## Bi7Sb (R3m): the density as a function of the strain along [0001] under uniaxial stress

The aim is to find the strain along [0001] under uniaxial stress at which Bi7Sb (R3m) has a density of 8.92 g/cm³, to within 0.01 g/cm³. Each run uses PBE in VASP 6.6.1. Only the settings -2, -1, 0, +1 and +2 % can be computed.

At 0 %, the starting point, the result is 9.03 g/cm³.

It is established that stretching a crystal usually lowers its density. With the value so far too high, the search continues at +2 %. The result is 8.92 g/cm³.

The target was 8.92 g/cm³. This result is within the tolerance, so no further run is needed.